The question considered here is which of 9 crystals of space group Pnma that contain selenium reaches a minimum direct gap of 3.1 eV to within 0.1 eV. Calculations in GPAW 26.7.0 with HSE06@PBE address it, candidate by candidate. Structural relaxation had been carried out beforehand with PBEsol, and the resulting structures were used without further change. Values of the mean atomic mass, available beforehand for every candidate, are collected in the table below.

| candidate | mean atomic mass (u) |
|---|---|
| BiSbSe3 | 113.53 |
| SnSeO4 | 43.61 |
| AlHSe2 | 46.48 |
| Bi2Se3 | 130.97 |
| KNaSe | 47.02 |
| BiSeCl | 107.80 |
| CdSeO3 | 47.88 |
| K2Se3 | 63.02 |
| CsSeCN | 59.47 |

The choice of candidates draws on earlier results for crystals of space group Pnma that contain selenium, which indicate that a higher mean atomic mass mostly goes together with a smaller minimum direct gap.

As the first candidate, K2Se3 is calculated, yielding a minimum direct gap of 1.8 eV. The result is below the target, which points to a crystal with a lower mean atomic mass. For AlHSe2, with a mean atomic mass of 46.48 u, the value obtained is 3.0 eV. With this result, the crystal sought has been found, the target of 3.1 eV having been met after two runs.